### LaGa2 (P6/mmm): biaxial strain in the (11-20) plane needed for a given volume per atom

At which biaxial strain in the (11-20) plane does LaGa2 (P6/mmm) have a volume per atom of 22.89 Å³? Tolerance 0.06 Å³. Runs use PBEsol in GPAW. Settings are limited to -3.6, -2.4, -1.2 and 0 %. Other values cannot be run.

Run 1, at -2.4 %, gives 22.44 Å³. 0 % is next, because stretching a crystal usually gives it more volume and the value so far is too low. It gives 23.27 Å³. A line through the last two points hits the target near -1.1 %. Closest option is -1.2 %. Got 22.85 Å³. Close enough to 22.89 Å³. Search done after three runs.